Calculations with PET-OMat-S in UPET search 16 crystals of space group Cm for a maximum zone-centre phonon frequency without LO shift of 206 cm⁻¹, within 20 cm⁻¹. One candidate is calculated at a time.

For each candidate, the bulk modulus was calculated earlier. These values appear below.

```
candidate     bulk modulus (GPa)
Ni7PtSi8                  166.32
CaCu2SnSe3S                48.93
Al3Ga3Sb4As2               50.45
ScAl2Ga3N6                166.99
GeSnPb3                    30.39
BaSrCd4Si4                 50.27
Co2NiRuSi8                154.64
Si9Ge                      84.35
TaNb2Al7Ni2               134.28
Al4As2PN                   85.21
Al3Ga3P2N4                132.95
CuAu2Sn3                   74.88
MgZnCd2Te4                 35.99
Al5As3P2                   72.62
Ga5AsP3N                   79.03
MnCoNi2B2                 218.05
```

Earlier results for crystals of space group Cm suggest a rule. A higher bulk modulus mostly comes with a higher maximum zone-centre phonon frequency without LO shift. Candidates were chosen with this in mind.

The first candidate is ScAl2Ga3N6. Its maximum zone-centre phonon frequency without LO shift is 738 cm⁻¹. The value is too high. The search moves to a lower bulk modulus. GeSnPb3, with 30.39 GPa, gives 211 cm⁻¹. This crystal is the one sought. The search needed two runs in total.